Finding the share of Cl replaced by Br that gives Cs6Cl4O (R-3c) a wanted band gap

At which share of Cl replaced by Br does the band gap of Cs6Cl4O (R-3c) reach 2.110 eV, within 0.020 eV? This is answered with PBEsol calculations in the unnamed plane-wave code. Only the following settings can be run: 0, 25, 62.5, 75 and 100 %.

We start at 62.5 % and obtain 2.151 eV. That is higher than wanted, but from one run the direction is unclear. A run at 0 % gives 2.262 eV. The linear estimate from the last two runs is about 86 %. The nearest setting that can be used is 75 %. It gives 2.071 eV. Settings 62.5 % and 75 % are neighbours, and their results bracket 2.110 eV. Neither is close enough. The nearest result comes from 75 % (2.071 eV). Linear interpolation puts the target near 69 %.